### The in-plane stress of Si5GeN8 (Pm) as a function of biaxial strain in the (001) plane

For Si5GeN8 (Pm), we want the biaxial strain in the (001) plane at which its in-plane stress equals -8.71 GPa within 0.90 GPa. Runs with PET-OMat-S in UPET settle this. Only the settings -2, -1, +1 and +2 % were available for the calculations.

We start at -1 %, which gives -4.42 GPa.
The value so far is too high. Since more stretching needs more tensile stress, the next setting should lie on the side that corrects this, so we try -2 %, which gives -9.05 GPa.
The result is within the tolerance, so the search is complete after two runs in total.